A target density among crystals that contain oxygen

Question: which of 10 crystals that contain oxygen has a density of 6.05 g/cm³, within 0.10 g/cm³? The density is calculated with LDA in CP2K, one candidate at a time. The mean atomic mass of each candidate is already known:

| candidate | structure | mean atomic mass (u) |
|---|---|---|
| KLaTi2O6 | Amm2 | 37.0 |
| AlSbO3 | R3m | 39.3 |
| ZrTi2O | Cmmm | 50.7 |
| Mg4SiSnO8 | F-43m | 26.6 |
| ZnCdC2O6 | R-3 | 29.8 |
| MgAl2O4 | spinel | 20.3 |
| MgSn3O4 | Amm2 | 55.6 |
| ScVSi2O8 | I-4m2 | 23.3 |
| MgO | P4/mmm | 20.2 |
| Ga3InO6 | Cm | 42.0 |

The choice is guided by earlier results for crystals that contain oxygen: a higher mean atomic mass has mostly come with a higher density. Starting with MgAl2O4, the calculated density is 3.64 g/cm³. The result is too low. Next comes Ga3InO6, whose mean atomic mass is higher (42.0 u). It gives 6.20 g/cm³. From the last two results, a straight line points to a mean atomic mass near 40.7 u. AlSbO3 is nearest among those left, with 39.3 u, and gives 5.98 g/cm³. That matches the target of 6.05 g/cm³, so this is the crystal sought, found after three runs.